Problem: among 12 crystals that contain sulfur, find one with a formation energy within 0.03 eV/atom of -0.29 eV/atom. Method: PBEsol, in VASP 6.6.1, calculating one candidate after another.

The table below lists the candidates with their mean atomic mass, which is already known.

| candidate | structure | mean atomic mass (u) |
|---|---|---|
| Zn4PbS5 | I4/mmm | 62.90 |
| KNa3H4S4 | P1 | 20.03 |
| NbCuS3 | R3c | 50.53 |
| FeCu2SnS4 | I-42m | 53.74 |
| HgPbS2 | R-3m | 117.98 |
| KNaAg4S3 | Cm | 65.53 |
| CdSn3S4 | Pm-3m | 74.60 |
| CdHg4S5 | R3m | 107.51 |
| Mg2CdSnS4 | P4/mmm | 51.00 |
| ZnHgS2O8 | Pm | 38.17 |
| KCu3S2 | C2/m | 48.98 |
| Pb3TeSeS | I4mm | 143.37 |

Earlier calculations on crystals that contain sulfur show that the formation energy mostly increases with the mean atomic mass. This rule, which we apply only to crystals that contain sulfur, guides the choice.

1. The first candidate is Zn4PbS5, and its formation energy comes out as -0.43 eV/atom.
2. The value falls short, which points to a crystal with a higher mean atomic mass. For CdSn3S4 (mean atomic mass 74.60 u) the calculation yields -0.46 eV/atom.
3. The result for CdSn3S4 moved away from the target, against the rule of thumb. So the mean atomic mass is not all that counts, and we continue. We are below the target, so we move to CdHg4S5, with a higher mean atomic mass of 107.51 u. Its result is -0.26 eV/atom.

The result fits the target of -0.29 eV/atom, so this is the crystal we wanted. In all, the search took three runs.